Finding the thickness of a film with (10-10) faces that gives BP (wurtzite) the mean nearest-neighbour distance we want

We want to find the thickness of a film with (10-10) faces at which BP (wurtzite) has a mean nearest-neighbour distance of 1.923 Å, give or take 0.001 Å. To get there, we run PBE in GPAW. The runs are limited to 8.3, 11.1, 13.9 and 16.6 Å, with nothing in between.

Starting at 8.3 Å, we get 1.909 Å. Here the first run already used the outermost setting and landed too low. With only one side left to try, we take 13.9 Å, and the result is 1.931 Å. The results at 8.3 Å and 13.9 Å straddle the target, so we go to 11.1 Å, between the two, and get 1.923 Å. That lands inside the tolerance around the target of 1.923 Å, so we stop.